Calculations with PET-MAD-S 1.6, run in UPET 0.3.1, are used to find the strain along [100] under uniaxial stress at which V2MoO8 (Cmm2) has a transverse strain of 0.4 % to within 0.1 %. Only the following settings can be calculated: -1.5, -0.75, +0.75 and +1.5 %.

At +1.5 %, the first result is -0.6 %. +0.75 % is chosen next because the value is too low and a crystal that is stretched in one direction usually shrinks across it. It gives -0.3 %.

A linear estimate from the last two runs puts the target near -1.00 %. The closest setting available, -0.75 %, gives 0.4 %. That meets the target of 0.4 % within the tolerance, and the search stops after three runs.